Using GPAW with r2SCAN, we search for the thickness of a film with (11-20) faces at which AlP (wurtzite) reaches an ionisation energy of 6.218 eV, within 0.010 eV. Calculations are available only at the following settings: 3.9, 7.7, 11.6 and 15.4 Å.

The search begins at 15.4 Å, where the result is 5.942 eV. Since the first run already sat at one end of the range of settings and its value was too low, the remaining candidates all lie on one side of it. Of these, 11.6 Å comes next, and it gives 6.020 eV. The direction was right, but the step was too small. A run further on, at 7.7 Å, gives 6.115 eV. Since the last step helped but did not go far enough, the next run is at 3.9 Å. It gives 6.213 eV. This lies close enough to the target, and we stop here.